### Search over biaxial strain in the (0001) plane for a target density of Mo2Se3S (P3m1)

Wanted is the biaxial strain in the (0001) plane at which the density of Mo2Se3S (P3m1) comes to 6.52 g/cm³, give or take 0.01 g/cm³. The answer comes from calculations with SevenNet-0+D3(BJ) in SevenNet. Runs are possible only at -1.5, -0.75, 0, +0.75 and +1.5 %.

The first run, at -0.75 %, gives 6.64 g/cm³.

So far the value is too high. It is known that stretching a crystal usually lowers its density. This points to +0.75 % as the next setting. The result is 6.52 g/cm³. This lies within the tolerance. The search ends after two runs.